Calculations with HSE06, run in the unnamed plane-wave code, were set up to find the biaxial strain in the (110) plane at which the maximum zone-centre phonon frequency without LO shift of W2SO5 (P4mm) reached 1080 cm⁻¹, give or take 1 cm⁻¹. Only a fixed set of settings was available for the simulations: 0, +0.5, +1 and +1.5 %.

A first calculation at 0 % yielded 1087 cm⁻¹.

Since the first run, at one end of the settings, had landed too high, the remaining candidates all lay on one side of it. The calculation at +0.5 % followed and returned 1083 cm⁻¹.

A straight line through the last two runs reached the target at about +0.88 %. The nearest available setting was +1 %, which gave 1080 cm⁻¹.

This matched 1080 cm⁻¹ closely enough, and the search was complete.